Our aim is to tune the biaxial strain in the (010) plane until the density of states near the Fermi level of Co5Ru3 (Pmm2) equals 1.58 states/eV per atom within 0.01 states/eV per atom, with every step computed using LDA in VASP 6.6.1. The calculations, however, can only be carried out at -3, -1.5, 0, +1.5 and +3 %, and at no other settings.

Starting at 0 %, we obtain 1.49 states/eV per atom. The result is too low, but a single run leaves the direction open. A second calculation at -3 % gives 1.43 states/eV per atom. Drawing a straight line through the two latest results, we expect the target near +4.5 %. We therefore run at +3 %, the closest setting available, and obtain 1.60 states/eV per atom. Because the target falls between the values found at 0 % and +3 %, we next try +1.5 %, which gives 1.54 states/eV per atom. No available setting reaches the target. The two neighbouring settings +1.5 % and +3 % bracket 1.58 states/eV per atom, yet both results miss it by more than the tolerance. Of these, +3 % comes closest with 1.60 states/eV per atom, and a linear interpolation places the target at about +2.5 %.